The strain along [0001] under uniaxial stress required for a target volume per atom in SiSn2C (P3m1)

To locate the strain along [0001] under uniaxial stress that brings the volume per atom of SiSn2C (P3m1) to 21.73 Å³ (tolerance 0.02 Å³), we carried out a series of PBE calculations with GPAW. Calculations are available only at the following settings: -1.2, 0, +1.2 and +2.4 %.

At 0 %, the calculation gives 21.86 Å³. Because stretching a crystal usually gives it more volume, a value that is too high indicates on which side the target lies. The next run was therefore made at −1.2 % and yielded 21.72 Å³. The target is thus met at −1.2 %, where the calculation gives 21.72 Å³.